At which pressure does the mean nearest-neighbour distance of La2AlFeO6 (P4/mmm) reach 2.0261 Å, within 0.0030 Å? Calculations with PBEsol in VASP answer this. Only the values 0, 5, 10 and 20 GPa can be sampled in the calculations.

A first run at 0 GPa yields 2.0413 Å.

The value so far is too high. We know that pressure usually brings the atoms closer together. The next run therefore used 5 GPa. It gave 2.0261 Å.

This result lies close enough to the target of 2.0261 Å. The search stops after two runs.